Searching films with (001) faces for a wanted ionisation energy

Which of 11 films with (001) faces has an ionisation energy of 5.6 eV, within 0.1 eV? To answer this, we run PBE calculations in VASP, one candidate at a time.

Earlier calculations supply the mean nearest-neighbour distance for all candidates, and I list them here.

```
candidate      crystal structure                    film  mean nearest-neighbour distance (Å)
KNa2F3(001)                    –  8 Å, Na at the surface                                2.472
KClO4(001)                  Pnma                   3.7 Å                                1.695
AgCl(001)              rock salt                  16.8 Å                                2.781
KIO4(001)                 I4_1/a                   6.5 Å                                1.976
Si5Te2O8(001)                  –  9 Å, Te at the surface                                1.718
AlGaO3(001)                 C2/m                   5.6 Å                                1.888
TiGe2O6(001)                  C2                   5.9 Å                                1.715
SnO2(001)                 rutile                   6.5 Å                                2.009
BaS(001)               rock salt                  19.3 Å                                3.163
GeSnO4(001)               P2_1/c                   7.5 Å                                1.902
SiGeO4(001)                 P2/c                   4.7 Å                                1.650
```

Among films with (001) faces, a larger mean nearest-neighbour distance mostly goes with a lower ionisation energy, according to earlier results. This guides which candidate I pick next.

The first candidate is AlGaO3(001), and its ionisation energy is 7.0 eV. This is above the target, so we pick a crystal with a larger mean nearest-neighbour distance next: KNa2F3(001), with a mean nearest-neighbour distance of 2.472 Å. It gives 6.6 eV. With the result above the target, we turn to a larger mean nearest-neighbour distance. The candidate AgCl(001) has a mean nearest-neighbour distance of 2.781 Å and gives 5.5 eV. The search stops here, after three runs, because this crystal meets the target closely enough.